Which biaxial strain in the (001) plane gives BaO (rock salt) the wanted density

Question: at which biaxial strain in the (001) plane does the density of BaO (rock salt) reach 5.98 g/cm³, within 0.02 g/cm³? Answered by calculations with PBEsol in VASP. The calculations can be done at -2.4, -1.2, 0, +1.2 and +2.4 % and at no other settings.

First run at −2.4 %: 6.35 g/cm³.

The value is too high. Stretching a crystal usually lowers its density, so the search moves to −1.2 %, which gives 6.25 g/cm³.

The last two runs, joined by a straight line, put the target near +2.0 %. At +2.4 %, the nearest setting, the result is 5.97 g/cm³.

The target was 5.98 g/cm³, and this result is within tolerance. Done.